### Solving for the strain along [001] under uniaxial stress at which ZrHfC2 (P4/mmm) reaches a target mean nearest-neighbour distance

The target is a mean nearest-neighbour distance of 2.259 Å for ZrHfC2 (P4/mmm), within 0.004 Å. The setting to vary is the strain along [001] under uniaxial stress. Each run uses PET-MAD-S 1.6 in UPET 0.3.1. We can run the calculation at -3.6, -2.4, -1.2 and 0 %, and at no other setting.

The search begins at 0 %. This gives 2.340 Å. The value so far is too high. We know that stretching a crystal usually moves its atoms apart. The next setting is therefore -2.4 %. It gives 2.284 Å. From the last two runs, a straight line gives about -3.5 %. We take -3.6 %, the nearest setting. It returns 2.256 Å. This is close enough. The search is complete after three runs.

The next table gives each run from this solution in sequence.

```
strain (%)  mean nearest-neighbour distance (Å)
0                                         2.340
-2.4                                      2.284
-3.6                                      2.256
```